This search aimed to find the strain along [0001] under uniaxial stress that brings the density of Si3Ge5 (P3m1) to 4.181 g/cm³, within 0.005 g/cm³. All runs used PET-OMat-S in UPET 0.3.1. Runs were only possible at -3.6, -2.4, -1.2 and 0 %.

We started at 0 %, which gave 4.146 g/cm³. Because stretching a crystal usually lowers its density and the last result was too low, the next setting followed directly: -2.4 %. Its run gave 4.217 g/cm³.

The last two runs, joined by a straight line, pointed to about -1.2 %. The next run was at -1.2 %, the nearest available setting, and gave 4.182 g/cm³. This was within the tolerance, so the search ended after three runs.

The table below lists every run in the order it was carried out.

| strain (%) | density (g/cm³) |
|---|---|
| 0 | 4.146 |
| -2.4 | 4.217 |
| -1.2 | 4.182 |